Runs with PET-OMAD-S in UPET were made to find the share of Pt replaced by Rh at which Pt (fcc) had a density of 12.498 g/cm³, within 0.400 g/cm³. Runs were possible only at the following settings: 0, 25, 50, 75 and 100 %.

The first run, at 50 %, gave 17.435 g/cm³.

The value was above the target. Since one run gave no direction, a second run followed at 100 %, giving 12.678 g/cm³. With the result within the tolerance around the target of 12.498 g/cm³, the search was complete after two runs.